# Choosing the thickness of a film with (111) faces that gives CdF2 (fluorite) a wanted band gap

We look for the thickness of a film with (111) faces at which CdF2 (fluorite) has a band gap of 3.89 eV. A deviation of up to 0.01 eV is accepted. The calculations use r2SCAN in GPAW. We can run calculations at the following settings only: 6.2, 9.3, 12.5 and 15.6 Å.

The search starts at 6.2 Å. The result is 4.01 eV.

With the starting setting at the edge of what is available and its result above the target, the search can only proceed in one direction. It moves to 12.5 Å, where the calculation returns 3.91 eV.

The change was in the right direction. It was too small. A run further on, at 15.6 Å, gives 3.89 eV.

The result falls inside the tolerance. The search is complete.